The aim is to find which of 12 crystals of space group R-3m has a Debye temperature of 571.60 K, to within 20.00 K. The Debye temperature is calculated for one candidate at a time with PET-OMat-S in UPET.

Previously calculated values of the volume per atom are as follows for each candidate.

\begin{tabular}{lr}
\hline
candidate & volume per atom (Å³) \\
\hline
MnFe3 & 11.187 \\
CoNi4Si10 & 13.159 \\
Li5Zr2 & 19.333 \\
ZrV4N5 & 9.427 \\
LiBiS2 & 21.715 \\
Ti3NbN4 & 9.961 \\
Sc2CN & 12.200 \\
Nb2W3Mo3 & 16.466 \\
LiGaS2 & 16.788 \\
Ta5W2C7 & 11.020 \\
Ni2PtRu & 12.922 \\
Ta4VC5 & 10.813 \\
\hline
\end{tabular}

Earlier results for crystals of space group R-3m show that those with a larger volume per atom mostly have a lower Debye temperature, which guides the choice of candidate.

The first candidate is Li5Zr2, with a Debye temperature of 268.51 K. This is too low, so a crystal with a smaller volume per atom is tried next: MnFe3, whose volume per atom is 11.187 Å³. It gives 468.49 K. Too low, so ZrV4N5 is chosen next for its smaller volume per atom of 9.427 Å³. Its result is 667.73 K. Drawing a straight line through the two latest results gives a volume per atom of about 10.276 Å³. Ti3NbN4, with 9.961 Å³, is the nearest of those remaining and gives 732.90 K. Against expectation, the value for Ti3NbN4 is further from the target, so the volume per atom is only part of the picture. As the result is too high, the search moves to a larger volume per atom, choosing Ta5W2C7 (11.020 Å³). This gives 504.99 K. On a linear estimate, the target corresponds to a volume per atom near 10.710 Å³. Among the remaining crystals Ta4VC5 is closest, at 10.813 Å³, and its result is 565.02 K. This crystal is therefore the one that was looked for, and no further candidates need checking.